Selection of crystals that contain oxygen by density

The search looked for a density of 6.702 g/cm³, within 0.100 g/cm³, among 9 crystals that contain oxygen. Each candidate was calculated in turn in the unnamed plane-wave code at the PBEsol level.

Below, the already known mean atomic mass is listed for every candidate.

```
candidate   structure  mean atomic mass (u)
LuYO3             R3c                  62.4
HfPbO3         I4/mcm                  86.7
Sr3Cu2PbO6         C2                  57.8
LaLuGa2O6         R32                  54.9
NbAlO4          P-4m2                  30.6
WMoO6            P2_1                  47.0
CaAg2O2      I4_1/amd                  57.6
BaTi2PbO6       Fm-3m                  53.6
CaWO4          I4_1/a                  48.0
```

In earlier results for crystals that contain oxygen, those with a higher mean atomic mass tended to have a higher density. Candidates were chosen with this in mind.

For the first candidate, WMoO6, the result was 5.653 g/cm³.

The value lay below the target, so CaAg2O2, with a higher mean atomic mass (57.6 u), followed. It gave 6.334 g/cm³.

A linear estimate from the last two results placed the target near a mean atomic mass of 63.3 u. The closest candidate left was LuYO3, with 62.4 u, which gave 7.494 g/cm³.

Drawing a straight line through the previous two results pointed to a mean atomic mass of about 59.1 u. Among those left, Sr3Cu2PbO6 (57.8 u) was closest. Its result was 6.692 g/cm³.

This was the crystal sought, and the search ended after four runs.